## Looking through crystals of space group P3m1 that contain sulfur for the right density

Which of 13 crystals of space group P3m1 that contain sulfur has a density of 5.985 g/cm³, to within 0.100 g/cm³? We calculate the density for one candidate at a time, using PET-OMat-S in UPET 0.3.1.

We can make use of the mean atomic mass, which is known for every candidate and given in this table.

| candidate | mean atomic mass (u) |
|---|---|
| CdPbS2 | 95.9 |
| Cd3HgTe3S | 119.1 |
| Cd3Se2S | 87.9 |
| Hg6Te2SeS3 | 136.2 |
| ZnSiCS | 34.4 |
| Zn2Cd2SeS3 | 66.3 |
| Sc2CS | 33.5 |
| Zn4Cd4SeS7 | 63.4 |
| Mg2Cu4Te3S3 | 65.1 |
| Mg8Se3S5 | 37.0 |
| Zn8Te3Se4S | 78.4 |
| Cu8Se3S5 | 56.6 |
| MnZnS2 | 46.1 |

Earlier results for crystals of space group P3m1 that contain sulfur show that those with a higher mean atomic mass mostly have a higher density. We use this to guide our choice. First, MnZnS2: the calculation gives 3.600 g/cm³. That falls short of the target, so we choose a candidate with a higher mean atomic mass, namely Cd3HgTe3S at 119.1 u. The calculation gives 5.849 g/cm³. Too low. Following the rule of thumb, we move to a higher mean atomic mass and try Hg6Te2SeS3 (136.2 u), which gives 7.325 g/cm³. Here the search finishes, and it has not turned up the crystal we wanted. Based on our results and on the rule used to choose candidates, a mean atomic mass between 119.1 u and 136.2 u would be expected, but none of the candidates still untried has one. Of everything we computed, Cd3HgTe3S's value of 5.849 g/cm³ was the closest.